The target is a maximum zone-centre phonon frequency without LO shift of 635.87 cm⁻¹, within 20.00 cm⁻¹, among 12 crystals that contain zinc. We evaluate the candidates singly with MACE-MPA-0+D3(BJ) in MACE.

For every candidate, we know the mean atomic mass in advance, as the table shows.

| candidate | mean atomic mass (u) |
|---|---|
| MgZnSn2O6 (R3) | 42.3 |
| Zn4TeSe3 (Cm) | 78.3 |
| ZnGe2SnN4 (Cm) | 48.2 |
| MgZnCd2Te4 (P3m1) | 103.1 |
| Mg3Zn4O7 (Imm2) | 31.9 |
| MgZnIn4O8 (F-43m) | 48.4 |
| Zn3BeCd4S8 (Pm) | 57.0 |
| Zn4Se3S (R3m) | 66.3 |
| ZnCdO2 (P3m1) | 52.4 |
| Zn5Ge3O8 (Pm) | 42.0 |
| ZnPbTeSe (R3m) | 119.8 |
| ZnAl6SiN8 (Pm) | 23.0 |

Earlier work on crystals that contain zinc shows the maximum zone-centre phonon frequency without LO shift mostly falling as the mean atomic mass rises, so candidates with a higher mean atomic mass are expected to have a lower maximum zone-centre phonon frequency without LO shift.

1. The search starts with Zn3BeCd4S8 and yields 506.99 cm⁻¹.
2. Since the value lies below the target, we choose a lower mean atomic mass and calculate Zn5Ge3O8 (42.0 u), which gives 628.23 cm⁻¹.

The search therefore ends with this crystal after two runs.